Among 9 crystals of space group P6_222, one with an elastic constant C11 of 241 GPa, within 9 GPa, was sought. Candidates were calculated one after another with PET-OMAD-S, using UPET. Below, each candidate is listed with its formation energy, taken from earlier calculations.

| candidate | formation energy (eV/atom) |
|---|---|
| WSi2 | −0.3866 |
| MoPb2 | 0.6781 |
| MoSi2 | −0.5763 |
| TaSi2 | −0.5817 |
| NbGe2 | −0.4517 |
| WPb2 | 1.0438 |
| SrPt2Si | −0.9811 |
| WSn2 | 0.4132 |
| MoSn2 | 0.0998 |

Among crystals of space group P6_222, a higher formation energy had mostly gone with a lower elastic constant C11 in earlier results. The choice was guided by this.

The first candidate was NbGe2, whose elastic constant C11 came out as 267 GPa.

The value lay above the target, so WSi2, with a higher formation energy (−0.3866 eV/atom), followed. It gave 409 GPa.

WSi2 went against the expected trend, moving away from the target, which showed that more than the formation energy mattered. Since the value exceeded the target, the next candidate was MoPb2, with a higher formation energy of 0.6781 eV/atom. Its result was 138 GPa.

A linear estimate from the last two results placed the target near a formation energy of 0.2734 eV/atom. The closest candidate left was WSn2, with 0.4132 eV/atom, which gave 244 GPa.

The result for WSn2, 244 GPa, met the target, so no further candidates were calculated.